The pressure of BeTe (zinc blende) as a function of volume per atom

The aim is to find the volume per atom that brings the pressure of BeTe (zinc blende) to 2.7 GPa, to within 0.4 GPa. Calculations use PBEsol+D3(BJ) in VASP 6.6.1. The available settings are 19.979, 21.254, 21.679 and 22.529 Å³, and runs are limited to these.

The first run, at 21.679 Å³, gives -1.1 GPa. The value so far is too low. Since a smaller volume means a higher pressure, the next run uses 21.254 Å³, which gives 2.5 GPa. The target of 2.7 GPa is thus met within the tolerance after two runs.